The target is a Young's modulus of 99.23 GPa, with a tolerance of 9.00 GPa, among 10 crystals of space group C2/m that contain tungsten. Each candidate is calculated separately with SevenNet-0 in SevenNet.

The volume per atom of each candidate is already known from earlier calculations:

```
candidate,volume per atom (Å³)
HfTi2WC4,10.827
ZrNbW2C4,11.305
Zr2V2WMo,17.650
Cr5W2,13.057
HfTa2W4N7,10.655
ReW7,16.075
Hf2NbWC4,11.674
CoW7,15.647
Ti2V2WMo,16.142
Hf2V2WMo,17.398
```

For crystals of space group C2/m that contain tungsten, earlier results link a larger volume per atom to a lower Young's modulus in most cases. This is used to pick the next candidate.

The first candidate is Hf2NbWC4, with a Young's modulus of 295.60 GPa. That is too high, so the next pick has a larger volume per atom: Hf2V2WMo, with 17.398 Å³. It gives 73.70 GPa. Linearly, the last two results point to a volume per atom near 16.739 Å³. The next candidate is Ti2V2WMo, whose volume per atom of 16.142 Å³ is nearest, and it gives 84.98 GPa. The result is below the target, so I moved to a crystal with a smaller volume per atom, namely CoW7 at 15.647 Å³. It gives 97.18 GPa. That matches the target within the tolerance, so the search stops with this crystal.